Using PBEsol in VASP, I searched for the strain along [0001] under uniaxial stress at which the calculated mean nearest-neighbour distance of NiAg (R-3m) equals 2.6747 Å to within 0.0010 Å. Calculations can be carried out only at the following settings: 0, +0.5, +1 and +1.5 %.

My first run used 0 % and gave a value of 2.6598 Å. It is known that stretching a crystal usually moves its atoms apart. As my value so far was too low, I moved to +1 %, where the calculation gave 2.6751 Å. With this value inside the tolerance, I stopped the search after two runs in total.